The band gap of ScInS2 (P6_3/mmc) should come to 0.592 eV, within 0.006 eV. The question is which biaxial strain in the (10-10) plane achieves this. Runs with r2SCAN+rVV10+SOC in the unnamed code are used to find out. Only -1, -0.5, 0, +0.5 and +1 % can be used. Other settings are not available for runs.

First run: at +0.5 %, the value is 0.606 eV. The value is too high. With only one run, the right direction is unclear. The second run, at -0.5 %, gives 0.541 eV.

Between -0.5 % and +0.5 %, the value passes the target. The run at 0 % splits that range. It yields 0.574 eV. No available setting reaches 0.592 eV within the tolerance. The target lies between the results of 0 % and +0.5 %, which are neighbours. Of these, +0.5 % is closer, at 0.606 eV. The line joining the two results meets the target at about +0.28 %.